Among 15 arsenic-doped crystals, one with a substitution energy of 9.910 eV (tolerance 0.400 eV) is sought. Candidates are calculated one after the other with SevenNet-0 in SevenNet.

For each candidate, the change in volume per atom is already known from previous calculations. The values are:

| candidate | crystal structure | defect | change in volume (%) |
|---|---|---|---|
| HgZnTe2 | P3m1 | As-doped, cell of 36 atoms | −1.439 |
| Li5GaTeN2 | P4/mmm | As-doped, cell of 36 atoms | −2.825 |
| GaAgSe2 | I-42d | As-doped, cell of 32 atoms | −0.107 |
| LaYGeO5 | Pc | As-doped, cell of 32 atoms | 4.316 |
| Mg7ZnO8 | P2/m | As-doped, cell of 32 atoms | 9.553 |
| Li2TaNbO6 | R3 | As-doped, cell of 40 atoms | 7.900 |
| BaSrSi4 | P2/m | As-doped, cell of 24 atoms | 0.956 |
| MgAl2O4 | Cmcm | As-doped, cell of 70 atoms | 5.518 |
| SnPb4Se5 | R-3m | As-doped, cell of 40 atoms | −0.265 |
| VW2Si3Ge3 | Cm | As-doped, cell of 27 atoms | 1.027 |
| Si3Sn | P-4m2 | As-doped, cell of 32 atoms | −1.209 |
| Al5BP2N4 | P3m1 | As-doped, cell of 48 atoms | 0.605 |
| CdO | rock salt | As-doped, cell of 32 atoms | 4.150 |
| Ge2Sn3 | R-3m | As-doped, cell of 30 atoms | 0.583 |
| CdTe | Imm2 | As-doped, +1% biaxial strain in the (110) plane, cell of 32 atoms | −0.772 |

The choice of candidates is guided by earlier results for arsenic-doped crystals, in which a larger change in volume per atom mostly came with a higher substitution energy.

We start with As-doped Li2TaNbO6, which gives 5.377 eV. To bring the value up, we go to a larger change in volume per atom. The candidate As-doped Mg7ZnO8, at 9.553 %, gives 10.094 eV. This crystal is the one sought, and the search ends with two runs in total.